# Finding the number of layers that gives ZrHfSe4 (C2/m) a desired electron affinity

Suppose we need the electron affinity of ZrHfSe4 (C2/m) to be 5.189 eV, within 0.006 eV. Calculations with PBE+D3(BJ) in GPAW 26.7.0 tell us which number of layers achieves this. Calculations are available only at the following settings: 1, 2, 3 and 4 layers.

A first calculation at 2 layers yields 5.150 eV.

Being below the target, this result calls for a second run to find the trend. At 4 layers we obtain 5.209 eV.

Since the results at 2 layers and 4 layers bracket the target, the next run is at 3 layers, in between, and it yields 5.190 eV.

At 3 layers we obtain 5.190 eV, which meets the target. The search needed three runs.